We searched for the pressure at which the lattice parameter a of MoP (WC type) equals 3.1846 Å to within 0.0020 Å. All runs used PBEsol as implemented in the unnamed plane-wave code. Only the settings 0, 2, 4 and 6 GPa can be computed.

The first run, at 6 GPa, gave 3.1753 Å. So far the result is too low. It is known that pressure usually shortens the lattice parameters. The search therefore moves to 2 GPa. There the value is 3.1959 Å. A linear estimate from the last two runs places the target near 4.2 GPa. We used the nearest available setting, 4 GPa, and obtained 3.1854 Å. This run, at 4 GPa, gave 3.1854 Å and met the target. In total, the search took three runs.